Among 13 crystals that contain antimony, a crystal with an effective electron mass of 0.411 mₑ, to within 0.020 mₑ, was sought. Candidates were calculated one after another with rev-vdW-DF2, using Quantum ESPRESSO.

The table below gives the band gap of every candidate, as known from previous calculations.

```
candidate    structure  band gap (eV)
Ge2SbS2I3         Cmcm           0.74
SiSbTe2S            P1           0.55
In2Sb2SeS           Pm           0.80
GeBiSbTe4       P2_1/m           0.37
SiSbTe3            R-3           0.37
TaPb2SbO6         Pmm2           0.61
AlB3SbN3          Imm2           0.73
Ge2Bi3SbTe8         Pm           0.45
Sb3As5Se12          Pm           0.41
Si2Sb2Te3S3         P1           0.65
Sn2SbS2I3       Cmc2_1           0.68
GeBiSbTe4         P2/m           0.38
AlSbO3            P4mm           1.15
```

Earlier results for crystals that contain antimony showed that those with a larger band gap mostly had a larger effective electron mass, and this guided the choice of candidates.

The first calculation, for In2Sb2SeS, yielded 0.841 mₑ. To lower the result, a candidate with a smaller band gap was selected, namely SiSbTe3 (0.37 eV). It gave 0.103 mₑ. By a linear estimate from the two latest results, the target corresponds to a band gap of about 0.55 eV. The closest remaining candidate, SiSbTe2S at 0.55 eV, yielded 0.156 mₑ. As the value fell short of the target, the next candidate was Ge2SbS2I3, whose band gap was larger at 0.74 eV. The result was 0.219 mₑ. After four runs, the search was closed without a result. The rule that guided it, applied to the values already obtained, called for a band gap between 0.74 eV and 0.80 eV. No candidate that remained untried fell within these bounds, and the nearest value found was 0.219 mₑ, for Ge2SbS2I3.